The aim is to identify the biaxial strain in the (0001) plane for which the volume per atom of Hf2Se3S (P3m1) equals 23.47 Å³ to within 0.03 Å³. This is addressed by calculations with the unnamed code at the PBE+D3(BJ) level. Runs can be carried out at -1.5, -1, -0.5 and 0 % and at no other settings.

The first calculation, at 0 %, gives 23.64 Å³.

The last value was found to be too high. This points to the side of −1 %, because stretching a crystal usually gives it more volume, and a value of 23.25 Å³ was obtained with that setting.

The last two runs define a straight line that meets the target near −0.44 %. The closest setting that can be used is −0.5 %, which gives 23.45 Å³.

The target value, 23.47 Å³, is thus reached within the tolerance, and the search was stopped.